## Finding the pressure at which Mg2Cd4Te3Se3 (P3m1) reaches a chosen mean nearest-neighbour distance

The task in this exercise is to find the pressure that brings the mean nearest-neighbour distance of Mg2Cd4Te3Se3 (P3m1) to 2.67 Å, to within 0.01 Å, using PBEsol as implemented in Quantum ESPRESSO 7.5. Calculations are available only at the following settings: 0, 1.5, 3 and 6 GPa.

We begin at 3 GPa and obtain 2.62 Å. Physics tells us that pressure usually brings the atoms closer together. With the current value too low, the search moves to 1.5 GPa, which gives 2.65 Å. A straight line through the last two runs reaches the target at about 0.5 GPa. The nearest available setting is 0 GPa, which gives 2.67 Å. This is within the tolerance, so the search ends.